**SrTiO3 (cubic perovskite): strain along [110] under uniaxial stress needed for a given transverse strain**

The strain along [110] under uniaxial stress is sought at which the transverse strain of SrTiO3 (cubic perovskite) comes to −0.45 %, to within 0.05 %. Runs use PBEsol with the unnamed plane-wave code. The entries for this crystal cover -2, -1, +1 and +2 % and no other settings.

The search begins at +1 % with a result of −0.24 %. So far the value is too high. It is known that a crystal that is stretched in one direction usually shrinks across it. Accordingly +2 % is tried next and yields −0.46 %. This satisfies the tolerance. No more settings are tried.